At which biaxial strain in the (100) plane does the density of Si12Ge3Sn (Cm) come to 3.18 g/cm³, within 0.01 g/cm³? We settle this by calculations with PBEsol in the unnamed code. Calculations are available only at the following settings: 0, +0.8, +1.6 and +2.4 %.

We begin at 0 % and obtain 3.29 g/cm³. With the result too high, we can rely on a simple physical fact: stretching a crystal usually lowers its density. The setting that this suggests next is +1.6 %, and it gives 3.22 g/cm³. A straight line through the last two runs reaches the target at about +2.51 %. The nearest available setting is +2.4 %, which gives 3.18 g/cm³. That is close enough to the target of 3.18 g/cm³, and the search stops.

The table below lists every run described above, in the order in which it was carried out.

| strain (%) | density (g/cm³) |
|---|---|
| 0 | 3.29 |
| 1.6 | 3.22 |
| 2.4 | 3.18 |